Target: a film height of 3.20 Å (within 0.01 Å) for PtSnTe4 (single layer). The biaxial strain in its plane is varied and each setting is calculated with PBEsol in GPAW. Calculations are available only at 0, +1.2, +2.4 and +3.6 %.

The first run, at +1.2 %, gives 3.24 Å.

This is too high, and one run does not show which way to go, so a second run is made at +2.4 %. It gives 3.20 Å.

The result meets the target of 3.20 Å within the tolerance. The search is complete.